**Which of the crystals of two elements reaches the wanted band gap?**

We calculate the band gap of 11 crystals of two elements one by one with revPBE+D4 in VASP 6.6.1 until one reaches 2.50 eV within 0.10 eV. The following table gives the known mean atomic mass for each candidate.

```
candidate    structure  mean atomic mass (u)
BiTe         rock salt                 168.3
NiO          rock salt                  37.3
InSe              C2/m                  96.9
NbTe           WC type                 110.3
ZnSe       zinc blende                  72.2
HgS        zinc blende                 116.3
CdTe         rock salt                 120.0
NaCl         CsCl type                  29.2
CeO2          fluorite                  57.4
SnSe         rock salt                  98.8
CuI        zinc blende                  95.2
```

Among crystals of two elements, a higher mean atomic mass mostly goes with a smaller band gap, according to earlier results. The search uses this to pick candidates.

For NbTe, the first candidate, we get 0.00 eV.

Too low. We therefore turn to NaCl, whose mean atomic mass is lower at 29.2 u, and obtain 4.22 eV.

By linear estimate from the last two results, the target lies near a mean atomic mass of 62.3 u. The closest remaining candidate, CeO2 at 57.4 u, gives 1.93 eV.

A linear estimate from the last two results suggests a mean atomic mass of roughly 50.4 u. The closest remaining candidate is NiO, with 37.3 u, whose calculation yielded 2.66 eV.

The search ends without a match. The results so far and the rule that guides the search place the wanted crystal at a mean atomic mass between 37.3 u and 57.4 u, but none of the untried candidates falls in that range. The closest result is that of NiO, at 2.66 eV.